We have 10 crystals that contain molybdenum and want one whose formation energy is -0.06 eV/atom, give or take 0.01 eV/atom. The formation energy is calculated with PET-OMAD-S in UPET 0.3.1, one candidate at a time.

For each candidate, the mean nearest-neighbour distance is known from calculations done before. The values are:

| candidate | structure | mean nearest-neighbour distance (Å) |
|---|---|---|
| Ta2ZnMo | Heusler | 2.755 |
| NbAl6Mo | Cmmm | 2.665 |
| Nb2Mo | Fmmm | 2.731 |
| ZrMoN2 | P-3m1 | 2.200 |
| WMo2 | I4/mmm | 2.717 |
| TaWMo2As4 | Pmm2 | 2.548 |
| NbWMo2 | F-43m | 2.744 |
| WMo2 | Cmmm | 2.717 |
| TaWMo3 | Cm | 2.715 |
| W3Mo | P2_1/m | 2.723 |

In earlier results for crystals that contain molybdenum, those with a larger mean nearest-neighbour distance have tended to show a higher formation energy, and we use that to choose the next candidate.

The first candidate is WMo2 (Cmmm), and it gives 0.00 eV/atom. Too high. Going to a smaller mean nearest-neighbour distance, we tried NbAl6Mo (2.665 Å) and got -0.35 eV/atom. A linear estimate from the last two results points to a mean nearest-neighbour distance near 2.708 Å. The nearest remaining candidate is TaWMo3 (2.715 Å), which gives -0.06 eV/atom. With that, we have found the crystal we wanted, and no further candidates need checking.